Sought is the biaxial strain in the (11-20) plane at which TaP (WC type) has a mean nearest-neighbour distance of 2.5372 Å, within 0.0030 Å. Calculations with PET-OMat-S in UPET are used. The settings available for runs are limited to -2.25, -1.5, -0.75 and 0 %.

The calculation at 0 % yields 2.5424 Å. It is known that stretching a crystal usually moves its atoms apart. With the current value too high, -1.5 % was therefore chosen next, and 2.5181 Å was obtained. Between -1.5 % and 0 % the target is crossed. At -0.75 %, which lies in between, 2.5295 Å is obtained. The search ends without a match. The results for -0.75 % and 0 %, which are adjacent settings, bracket 2.5372 Å, yet both fall outside the tolerance. 0 % comes closest, at 2.5424 Å. Linear interpolation places the target at roughly -0.30 %.